## Biaxial strain in the (10-10) plane required for a target mean nearest-neighbour distance in MgZnO2 (R3m)

At which biaxial strain in the (10-10) plane does the mean nearest-neighbour distance of MgZnO2 (R3m) come to 1.9861 Å, within 0.0020 Å? Calculations with PBE in VASP 6.6.1 answer this. Calculations can be run only at the following settings: -2, -1, 0, +1 and +2 %.

We start at 0 %, which gives 1.9910 Å. With the result too high, the choice of the next setting follows from the fact that stretching a crystal usually moves its atoms apart. Running −2 % gives 1.9762 Å. The straight line through the last two points crosses the target at about −0.7 %. Running at −1 %, the closest available setting, gives 1.9832 Å. The search ends without a setting inside the tolerance. Settings −1 % and 0 % are neighbours, and their results bracket 1.9861 Å without either falling within range. Of the two, −1 % comes closest with 1.9832 Å. Interpolating linearly between them puts the target at about −0.6 %.